**Selecting from crystals that contain niobium by volume per atom**

To find a volume per atom of 9.25 Å³ within 0.20 Å³ among 10 crystals that contain niobium, candidates are calculated one at a time with r2SCAN in the unnamed plane-wave code. Known values of mean atomic mass for the candidates are given below.

<table>
<tr><th>candidate</th><th>mean atomic mass (u)</th></tr>
<tr><td>ZrNbO4 (C2/m)</td><td>41.35</td></tr>
<tr><td>Nb3Ni (Pm-3n)</td><td>84.35</td></tr>
<tr><td>NbV3N4 (Pm-3m)</td><td>37.72</td></tr>
<tr><td>Nb3Co (Pm-3n)</td><td>84.41</td></tr>
<tr><td>Nb2Al3Ni (P6_3/mmc)</td><td>54.24</td></tr>
<tr><td>TaNb2C3 (R32)</td><td>67.13</td></tr>
<tr><td>RbK2Nb3O9 (P3m1)</td><td>39.09</td></tr>
<tr><td>Hf2NbN (Cmmm)</td><td>115.97</td></tr>
<tr><td>TiTa2NbSi8 (C222)</td><td>60.61</td></tr>
<tr><td>Zr3NbN4 (Pm-3m)</td><td>52.83</td></tr>
</table>

For crystals that contain niobium, earlier results indicate that the volume per atom is mostly larger where the mean atomic mass is higher. This guides the choice.

First, RbK2Nb3O9 is calculated, giving 13.23 Å³.

Being too high, the result calls for a lower mean atomic mass. NbV3N4, with 37.72 u, gives 9.24 Å³.

This crystal matches the target of 9.25 Å³ within tolerance and is the one sought, found after two runs.